The aim is to find the biaxial strain in the (001) plane at which Ba2SrHfTi2O9 (Cmmm) has a minimum direct gap of 2.185 eV, within 0.004 eV. Each run is a PBE calculation in VASP. The search is limited to the settings -2, -1, 0, +1 and +2 %, since runs are possible there and nowhere else.

A first run at 0 % gives 2.206 eV. That is too high. One run does not show which way to go, so a second run is made at -1 %. It gives 2.214 eV. Drawing a straight line through the last two results puts the target near +2.6 %. The next run is at +2 %, the nearest setting available, and gives 2.133 eV. The target lies between the results at 0 % and +2 %, so the next run is at +1 %, between them. It gives 2.186 eV. This is within the tolerance. The search is complete. Interpolated between the runs, 2.185 eV itself lies at about +1.02 %.